For GaS (single layer), what biaxial strain in its plane gives an ionisation energy of 6.30 eV within 0.01 eV? Calculations with LDA, done in Quantum ESPRESSO, will tell us. Keep in mind that a different method, PBE, was used to relax the crystal structures before these calculations were done. Only a fixed set of settings is available for the runs, namely 0, +1.5, +3 and +4.5 %.

To start, we try 0 %, which gives 6.44 eV. We started at the edge of the range of settings. That result was too high, which left only the settings on one side as candidates. Of these, +1.5 % came next, with a result of 6.36 eV. The last two runs define a straight line, and it meets the target at about +2.6 %. Since +3 % is the nearest setting we can use, we run there and find 6.30 eV. This meets the target within the tolerance, and the search stops here. All together, three runs were made.

The table below lists every run described above, in the order in which it was made.

| strain (%) | ionisation energy (eV) |
|---|---|
| 0 | 6.44 |
| 1.5 | 6.36 |
| 3 | 6.30 |